## A crystal with the wanted maximum gap near the Fermi level among point defects in crystals that contain yttrium

Using the unnamed code with HSE06, candidates among 12 point defects in crystals that contain yttrium are calculated one by one until one has a maximum gap near the Fermi level of 2.8 eV, within 0.2 eV.

The table below gives the distance to the site's neighbours of the candidates as found in earlier calculations.

```
candidate  crystal structure                      defect  mean distance to neighbours (Å)
YTaO4                   C2/c                    12.5% Mo                             1.87
Y2ZnNiO6                 R-3  Cd-doped, cell of 40 atoms                             2.22
YP5                   P2_1/m  Ca-doped, cell of 36 atoms                             3.03
BaY2O4                spinel  Ca-doped, cell of 56 atoms                             2.32
Y2Si2O7               P2_1/m  Ge-doped, cell of 44 atoms                             1.74
Y2O3                    Ia-3  Pb-doped, cell of 40 atoms                             2.36
BaYAgTe3                Cmcm  Bi-doped, cell of 36 atoms                             3.08
YN                 rock salt  Sr-doped, cell of 54 atoms                             2.57
Y2CN2O2             P6_3/mmc  Si-doped, cell of 42 atoms                             1.57
YAl3B4O12                R32  Ge-doped, cell of 40 atoms                             1.73
Y3TaO7                  Cmcm  Hf-doped, cell of 44 atoms                             2.31
BaYCuS3                 Cmcm  Ag-doped, cell of 36 atoms                             2.52
```

For point defects in crystals that contain yttrium, earlier results link a larger distance to the site's neighbours with a smaller maximum gap near the Fermi level in most cases. Candidates are picked with this in mind.

1. Run 1 is Sr-doped YN. Result: 1.1 eV.
2. The result lies below the target. The next candidate therefore has a smaller distance to the site's neighbours: YTaO4 with 12.5% Mo, at 1.87 Å, which gives 2.3 eV.
3. On a linear estimate, the required distance to the site's neighbours is about 1.58 Å. The nearest remaining crystal, Si-doped Y2CN2O2 with 1.57 Å, gives 3.3 eV.
4. The last two results, joined by a straight line, point to a distance to the site's neighbours of about 1.72 Å. Taking Ge-doped YAl3B4O12, at 1.73 Å, gives 2.7 eV.

This is the crystal that was looked for, so the search stops here.